## Finding the share of Si replaced by Ge at which Si (diamond) reaches a set Poisson's ratio

The question is at which share of Si replaced by Ge the Poisson's ratio of Si (diamond) comes to 0.193, within 0.004. The runs use Tersoff in LAMMPS. Runs are possible only at 0, 25, 62.5, 87.5 and 100 %.

Start at 87.5 %. The run gives 0.204.

Above the target. One point gives no direction. Second run at 100 %: 0.195. The setting 100 % gives 0.195, which meets the target. The search used two runs.